The pressure at which the lattice parameter a of Co5Ir (Amm2) reaches 4.0395 Å, within 0.0020 Å, was determined from SevenNet-0 calculations performed with SevenNet 0.13.0. Only the settings 0, 1.5, 3 and 6 GPa could be sampled in the calculations.

The search was started at 0 GPa, where 4.0619 Å was found. The value obtained so far was too high. Since pressure usually shortens the lattice parameters, the search moved to 3 GPa, which gave 4.0392 Å. The target of 4.0395 Å is thus met within the tolerance, and the search was concluded after two runs. Interpolation between the runs places a value of exactly 4.0395 Å at about 2.96 GPa.